## Matching a wanted uniaxial stress in Ti4CN3 (Pm-3m) by changing the strain along [110] under uniaxial stress

The task is to find the strain along [110] under uniaxial stress at which Ti4CN3 (Pm-3m) has a uniaxial stress of −5.175 GPa, within 0.500 GPa. I use PBEsol calculations in Quantum ESPRESSO for it. I can run the calculations at -1, -0.5, +0.5 and +1 % and at no other settings.

Starting at +0.5 %, I get a value of 2.356 GPa.

The value so far is too high. Since more stretching needs more tensile stress, I move to −1 %, which gives −4.919 GPa.

This lies within the tolerance, so I stop the search.